# Screening films that contain thallium by minimum direct gap

Suppose we need a minimum direct gap of 2.36 eV, within 0.10 eV, and have 14 films that contain thallium to choose from. Using PBE in GPAW, we calculate the minimum direct gap of one candidate after another. From earlier calculations we already know the mean nearest-neighbour distance for each candidate:

\begin{tabular}{lrrr}
\hline
candidate & crystal structure & film & mean nearest-neighbour distance (Å) \\
\hline
GaTlTeSe(100) & P4/mbm & 8.5 Å & 2.72 \\
TlBr(001) & rock salt & 16.9 Å & 3.27 \\
TlMo3Te3(0001) & P6\_3/m & 9.2 Å & 2.79 \\
TlAs(110) & – & 9 Å, As at the surface & 2.72 \\
CsTl2Cl3(001) & – & 11 Å, Tl at the surface & 3.26 \\
TlI(001) & – & 8 Å, Tl at the surface & 3.22 \\
Tl3ICl2(11-20) & P-6m2 & 6.9 Å & 3.06 \\
InTlI2(010) & – & 12 Å, Tl at the surface & 3.37 \\
CsTlI2(110) & – & 11 Å, Tl at the surface & 3.56 \\
CsTlBrCl(110) & P4mm & 13.7 Å & 3.14 \\
Cs2RbTlI4(11-20) & – & 11 Å, Tl at the surface & 3.57 \\
TlBiSeS(100) & C2/m & 7.5 Å & 2.93 \\
CsTl2I3(110) & – & 10 Å, Tl at the surface & 3.76 \\
TlAgTe(010) & Pnma & 7.4 Å & 2.93 \\
\hline
\end{tabular}

Earlier results for films that contain thallium show that those with a larger mean nearest-neighbour distance mostly have a larger minimum direct gap. We use this to guide the choice. The calculation for TlAgTe(010), the first candidate, gives 1.04 eV. The result is below the target, so we move to a larger mean nearest-neighbour distance. The crystal TlBr(001), at 3.27 Å, gives 2.42 eV. That meets the target: TlBr(001) gives 2.42 eV. The search took two runs.